# Finding the pressure that gives In2TeSe (P4/mmm) a chosen lattice parameter c

I tried to determine the pressure at which In2TeSe (P4/mmm) reaches a lattice parameter c of 7.519 Å, allowing a deviation of 0.010 Å. All runs were done with r2SCAN in VASP 6.6.1. Only 0, 1.5, 3 and 6 GPa could be used as settings in my runs.

I began with a run at 0 GPa, which gave 7.618 Å.

The value so far was too high. Since pressure usually shortens the lattice parameters, I moved to 3 GPa, which gave 7.447 Å.

I drew a straight line through my last two results, which crosses the target near 1.7 GPa. The nearest setting available was 1.5 GPa, giving 7.524 Å.

Since this lies within the tolerance, I took it as the final result and stopped.